The aim is the share of Ni replaced by Pt at which Hf2CoNi3Si4 (Cm) has a lattice parameter b of 3.7302 Å (tolerance 0.0070 Å). Runs were done with PET-OMat-S in UPET. Only 0, 33.3, 66.7 and 100 % can be run, and nothing in between.

At 33.3 % the result is 3.7454 Å. Too high. With a single point the direction is unknown, so a second run at 100 %: 3.8301 Å. Since the last step went away from the target, a run at 0 % on the other side gives 3.7109 Å. Result: no match. The neighbouring settings 0 % and 33.3 % straddle 3.7302 Å, and neither is within the tolerance. 33.3 % is nearest, at 3.7454 Å, and a linear estimate between them places the target at about 19 %.